### Worked exercise: setting the transverse speed of sound of InN (rock salt) through the share of In replaced by Sc

The exercise asked at which share of In replaced by Sc the transverse speed of sound of InN (rock salt) reached 5.207 km/s, within 0.100 km/s. Calculations with r2SCAN in VASP were used to answer it. Only 0, 25, 50, 75 and 100 % were open to calculation, so the answer had to be chosen from among these values.

Starting at 50 %, we found 4.435 km/s.

As the first value was too low and its trend unknown, a second run was made at 0 %, which gave 3.590 km/s.

The linear estimate from the last two runs was about 96 %. The closest setting available was 100 %, and it gave 6.267 km/s.

With the target between the values at 50 % and 100 %, the next setting was 75 %, in between. It gave 5.177 km/s.

The value was within the tolerance of the target, which ended the search.

By interpolation, the setting for exactly 5.207 km/s was about 75.7 %.